Screening crystals of space group P-6m2 for a specified minimum direct gap

Among 9 crystals of space group P-6m2, a crystal is sought with a minimum direct gap of 0.597 eV, within a tolerance of 0.100 eV. The minimum direct gap of each candidate is calculated in turn with LDA, using VASP.

The candidates, together with their formation energies from earlier calculations, are listed below.

```
candidate,formation energy (eV/atom)
Sc2BrNF2,-2.837
La2BrNF2,-2.990
Lu2ScGaS6,-1.632
LaYO3,-3.616
Lu2ScAlO6,-3.883
SiGeO4,-2.453
Y2BrNF2,-3.026
B4AsN3,0.068
B4PN3,-0.414
```

The choice is guided by a trend in earlier results for crystals of space group P-6m2: those with a higher formation energy mostly show a smaller minimum direct gap. For B4AsN3, the first candidate, the calculation yields 0.431 eV. To raise the result, the search moves to a lower formation energy, selecting B4PN3 (-0.414 eV/atom). The value obtained is 0.349 eV. The result for B4PN3 has moved away from the target, contrary to the rule of thumb, which indicates that the formation energy is not the only factor involved. The search nonetheless continues. Being too low, this value points to a crystal with a lower formation energy. Lu2ScGaS6, with -1.632 eV/atom, is calculated next and gives 0.606 eV. The result matches the target of 0.597 eV, so this crystal is the one sought.